Among 9 crystals that contain yttrium, which one has an effective hole mass of 0.4 mₑ, within 0.1 mₑ? Calculations with PBE in CP2K check one candidate at a time. The geometries used here were relaxed with another method, PBEsol.

We already have the minimum direct gap of each candidate from earlier calculations. They are listed below.

| candidate | structure | minimum direct gap (eV) |
|---|---|---|
| YScGaN3 | Cm | 0.9 |
| YAlN2 | Pm | 1.0 |
| LaYTa2O8 | C2 | 4.1 |
| YScGa2O6 | P2_1/c | 2.3 |
| Y3ScO6 | P3m1 | 4.2 |
| YTaO4 | I-4m2 | 3.2 |
| YAl3In2N6 | P3m1 | 1.7 |
| Y3In2N5 | R-3m | 1.0 |
| YGa3N4 | Amm2 | 1.5 |

Among crystals that contain yttrium, earlier results link minimum direct gap and effective hole mass. A larger minimum direct gap mostly means a larger effective hole mass. We pick candidates on that basis.

We begin with YAlN2 and get 0.6 mₑ.

This is too high, so we need a smaller minimum direct gap. YScGaN3 has 0.9 eV. Its result is 0.4 mₑ.

This is the crystal we were looking for.